We are looking for a crystal among 15 crystals of space group Cmmm whose formation energy is -0.64 eV/atom, give or take 0.10 eV/atom. Each candidate is calculated separately with PBE in VASP 6.6.1.

The following table gives the known mean atomic mass for each candidate.

| candidate | mean atomic mass (u) |
|---|---|
| Al2GaPtRu2 | 87 |
| La2TiAl3O9 | 37 |
| Zr2HfPb3O9 | 75 |
| NiAg3 | 96 |
| TiW | 116 |
| TiSiO4 | 23 |
| BaHfInSi2 | 97 |
| Sr3TiRu2O9 | 44 |
| MgAl2 | 26 |
| Zr2ZnInPd | 94 |
| LaAl2Co | 63 |
| WMo | 140 |
| Mg2Cd2SeS3 | 56 |
| Fe2CoCu | 59 |
| La5Ga11Ni6 | 82 |

Among crystals of space group Cmmm, a higher mean atomic mass mostly goes with a higher formation energy, according to earlier results. That helps us decide which candidate to try.

First we calculate Sr3TiRu2O9 and get -2.26 eV/atom.

Since the result is too low, the next candidate should have a higher mean atomic mass. We take Zr2ZnInPd (94 u) and get -0.46 eV/atom.

From a straight line through the last two results, the target should sit at a mean atomic mass of about 89 u. Al2GaPtRu2, with 87 u, is the nearest remaining candidate and gives -0.71 eV/atom.

This is the crystal we were looking for, so the search stops here.